## Screening crystals that contain cadmium by Debye temperature

Of 13 crystals that contain cadmium, I want the one whose Debye temperature is 164 K, within 8 K. Calculations with PBE in the unnamed code are done for one candidate at a time.

The candidates and their known mean atomic masses are:

```
candidate,structure,mean atomic mass (u)
Cd2HgSe2S,I-4m2,102.6
MgZnCd2S4,Amm2,55.3
MgZn3Cd2O6,C2,45.1
ZnCd3Te2Se2,Fmm2,102.0
ZnCd5SeS5,P3m1,72.2
La2TlCdAg4,P4/mmm,128.3
CdHg3SeS3,Amm2,111.2
CdSnP2,I-42d,73.3
ZnCdO2,P3m1,52.4
Be3Cd3Se5S,P3m1,65.9
CdAg2GeSe4,I-42m,89.6
CdPb4Te2Se3,Cm,143.3
V2Cd2O7,C2/m,39.9
```

For crystals that contain cadmium, those whose mean atomic mass is higher have mostly had a Debye temperature that is lower, according to earlier results. That guides which candidate comes next. First candidate: ZnCd5SeS5, with a Debye temperature of 222 K. Above target. The next choice is ZnCd3Te2Se2, with a higher mean atomic mass of 102.0 u, giving 182 K. A linear estimate from the last two results gives a mean atomic mass of about 115.4 u. The closest remaining candidate is CdHg3SeS3 (111.2 u). Its result is 169 K. So this is the crystal that fits the target of 164 K. The search ends after three runs.